The question is which of 13 crystals of three elements has a mean nearest-neighbour distance of 2.0068 Å, within 0.0300 Å. The mean nearest-neighbour distance is calculated with r2SCAN in VASP, for one candidate at a time.

The mean atomic mass is already known for all candidates. It is given in the table below.

| candidate | structure | mean atomic mass (u) |
|---|---|---|
| ZrNb3N4 | C2/m | 53 |
| CaTi2O5 | Cmcm | 27 |
| AlAuO2 | P6_3/mmc | 64 |
| LaNi2Si2 | I4/mmm | 62 |
| TiVB2 | C2/m | 30 |
| Al3Sb2P | I-4m2 | 59 |
| Cu3Ag3Sn2 | P-6m2 | 94 |
| HfNb3O8 | C222 | 49 |
| ScBSb2 | P3m1 | 75 |
| Y2Sc5N7 | R-3m | 36 |
| Nb6BiSb | Pm-3 | 111 |
| W3MoSi8 | P2/m | 73 |
| NaLiSe2 | P3m1 | 47 |

For crystals of three elements, a higher mean atomic mass mostly goes with a larger mean nearest-neighbour distance. The search uses this as a guide.

Cu3Ag3Sn2 is the first candidate. Its mean nearest-neighbour distance is 2.7910 Å. This lies above the target. A crystal with a lower mean atomic mass is tried next: TiVB2, at 30 u. The result is 2.0286 Å. With 2.0286 Å, TiVB2 meets the target of 2.0068 Å. In total, two runs were needed.